WMo (R-3m): density controlled by pressure

For WMo (R-3m), the pressure is sought at which the density comes to 15.06 g/cm³ (within 0.02 g/cm³). The runs use PBEsol in Quantum ESPRESSO 7.5. Only the settings 0, 3, 6 and 9 GPa are available for runs.

The search starts at 3 GPa, which gives 14.77 g/cm³.

The result so far is too low. As pressure raises the density, the search moves to 9 GPa, which yields 15.07 g/cm³.

The target 15.06 g/cm³ is met within the tolerance, and the search ends.